Finding the share of Ge replaced by Sn that gives Si2Ge (C2/m) a chosen volume per atom

The goal is to find the share of Ge replaced by Sn that gives Si2Ge (C2/m) a volume per atom of 23.154 Å³, within 0.200 Å³. Calculations with PET-OMat-S in UPET are used for this. The calculations can only be done at 0, 25, 50, 75 and 100 %.

The first calculation is at 25 %. The result is 22.229 Å³. The first result is too low. It is not yet clear which way to go. To find out, a run at 50 % follows. It gives 23.080 Å³. This is within the tolerance. The search is complete.